Problem: 12 crystals that contain palladium are candidates for a formation energy of -0.7508 eV/atom, within 0.0300 eV/atom. We calculate them one by one with PBEsol in Quantum ESPRESSO.

From earlier calculations, the candidates have the following values of volume per atom.

\begin{tabular}{lr}
\hline
candidate & volume per atom (Å³) \\
\hline
NiPdSi4 (R-3m) & 14.486 \\
TiPd2Ir (Heusler) & 14.758 \\
Fe2Co3Pd3 (P4mm) & 12.355 \\
InPd (CsCl type) & 17.069 \\
Ni3Pd (Pmmm) & 11.559 \\
FeCo2Pd3 (Pmm2) & 12.927 \\
LaPd3 (Cu3Au type) & 17.934 \\
NiPd (Pmmn) & 12.667 \\
Cu3Pd (P6\_3/mmc) & 12.176 \\
Ni2Pd (Immm) & 11.928 \\
ScInPd2 (Heusler) & 16.971 \\
NiPdPt2Si4 (Pm) & 14.054 \\
\hline
\end{tabular}

Use the trend found earlier for crystals that contain palladium: a larger volume per atom mostly means a lower formation energy. Calculating FeCo2Pd3 first yields a formation energy of 0.0161 eV/atom. The result is above the target, so we move to a larger volume per atom and take InPd, at 17.069 Å³. Result: -0.5387 eV/atom. Since the value is too high, LaPd3 follows, its volume per atom being larger at 17.934 Å³. It yields -0.7863 eV/atom. After three runs, the search for -0.7508 eV/atom stops without a match. The results and the search rule require a volume per atom between 17.069 Å³ and 17.934 Å³, and none of the remaining candidates lies in that interval. The nearest value found was -0.7863 eV/atom, for LaPd3.